### Search among crystals that contain sulfur by mean nearest-neighbour distance

Among 9 crystals that contain sulfur, the aim is a mean nearest-neighbour distance of 1.894 Å within 0.020 Å. Candidates are calculated one after another with PET-OMat-S in UPET 0.3.1.

For each candidate, the table gives the known mean atomic mass.

\begin{tabular}{lr}
\hline
candidate & mean atomic mass (u) \\
\hline
ScTaPb2S6 (C2/m) & 83.3 \\
Pb2SeS (Pmmm) & 131.4 \\
Mg3Zn2Se2S3 (Cm) & 45.8 \\
Ca2Ti2S3O3 (Fmm2) & 32.0 \\
ZrSO (P4/nmm) & 46.4 \\
ZnCdC2S6 (R-3) & 39.4 \\
ZnCd2S3 (I-4m2) & 64.4 \\
Cu2ZnSnS4 (P-42c) & 54.9 \\
AgMo6S8 (R-3) & 62.7 \\
\hline
\end{tabular}

Earlier results for crystals that contain sulfur show that those with a higher mean atomic mass mostly also have a larger mean nearest-neighbour distance. This guides the choice of candidates.

First comes ScTaPb2S6, whose mean nearest-neighbour distance comes out as 2.557 Å.

This is too high, so a crystal with a lower mean atomic mass comes next: ZnCdC2S6, whose mean atomic mass is 39.4 u. It gives 1.899 Å.

The target of 1.894 Å is met within the tolerance by this crystal, and no further candidates are needed.